The aim is to locate the pressure for which the lattice parameter c of KInP2S7 (C2) comes to 6.32 Å within 0.02 Å, using r2SCAN in the unnamed plane-wave code. The choice is restricted to 0, 0.5, 1 and 2 GPa, since those are the only settings at which runs can be made.

At 0 GPa, the first result is 6.46 Å. Because pressure usually shortens the lattice parameters, a result that is too high points toward 1 GPa. Running that setting gives 6.23 Å. A linear estimate from the last two results points to roughly 0.61 GPa. Running at 0.5 GPa, the nearest setting to that, gives 6.32 Å. That falls within the tolerance, so no further runs are needed.